This search finds the biaxial strain in its plane that gives WSe2 (single layer) a mean nearest-neighbour distance of 2.556 Å, within 0.001 Å. Each run is a PET-OMat-S calculation in UPET 0.3.1. Calculations are available only at 0, +1, +2 and +3 %.

Run one, at 0 %: 2.550 Å. It is known that stretching a crystal usually moves its atoms apart. The value so far is too low, so the search continues with +2 %, which yields 2.564 Å. By a linear estimate the target lies at about +0.9 %. The run at +1 %, the nearest setting, gives 2.557 Å. This is within the tolerance, so the search ends.